Runs with PET-MAD-S 1.6 in UPET 0.3.1 determine at which biaxial strain in the (001) plane the density of CdHgTeS (Pmm2) comes to 6.434 g/cm³, within 0.005 g/cm³. Runs are possible only at the following settings: -1, 0, +1 and +2 %.

A first run at 0 % yields 6.465 g/cm³. The current value is too high. It is known that stretching a crystal usually lowers its density. The next setting is therefore +2 %, giving 6.417 g/cm³. By a straight line through the last two runs, the target lies near +1.3 %. At +1 %, the nearest available setting, the result is 6.444 g/cm³. No setting meets the tolerance. The target of 6.434 g/cm³ lies between the results for the neighbouring settings +1 % and +2 %, but neither is close enough. The closer is +1 %, with 6.444 g/cm³. A straight line between the two reaches the target at about +1.4 %.

Each run described above appears in the following table, in chronological order.

\begin{tabular}{lr}
\hline
strain (\%) & density (g/cm³) \\
\hline
0 & 6.465 \\
2 & 6.417 \\
1 & 6.444 \\
\hline
\end{tabular}